**Finding a crystal with a specified substitution energy among tantalum-doped crystals that contain boron**

A substitution energy of 0.81 eV, with a tolerance of 0.05 eV, is to be found among 8 tantalum-doped crystals that contain boron. Each candidate is calculated separately with r2SCAN in VASP.

Values of change in volume per atom known from earlier calculations are listed below for each candidate:

```
candidate,crystal structure,defect,change in volume (%)
VB2,P6/mmm,"Ta-doped, cell of 24 atoms",2.6
ThWB4,Cmmm,"Ta-doped, cell of 24 atoms",0.8
ScCo3B2,P6/mmm,"Ta-doped, cell of 36 atoms",-0.6
V3B2,P4/mbm,"Ta-doped, cell of 30 atoms",1.8
YB2C2,P4/mbm,"Ta-doped, cell of 40 atoms",-2.6
Nb3B2,P4/mbm,"Ta-doped, cell of 30 atoms",0.0
HfB2,P6/mmm,"Ta-doped, cell of 24 atoms",-1.1
ZrB2,P6/mmm,"Ta-doped, cell of 24 atoms",-1.7
```

Since earlier results for tantalum-doped crystals that contain boron show that a lower substitution energy is mostly found together with a larger change in volume per atom, the candidates were chosen accordingly. Ta-doped ZrB2 was calculated first and gives 1.07 eV. This is too high, so a crystal with a larger change in volume per atom is taken next: Ta-doped HfB2, with a change in volume per atom of -1.1 %. It gives 1.13 eV. The result for Ta-doped HfB2 moved away from the target, against the rule of thumb, so change in volume per atom is evidently not all that matters. The search is continued. To bring the result down, Ta-doped ScCo3B2 was tried, having a larger change in volume per atom of -0.6 %. It gives 0.80 eV. This crystal meets the tolerance and is the one that was looked for.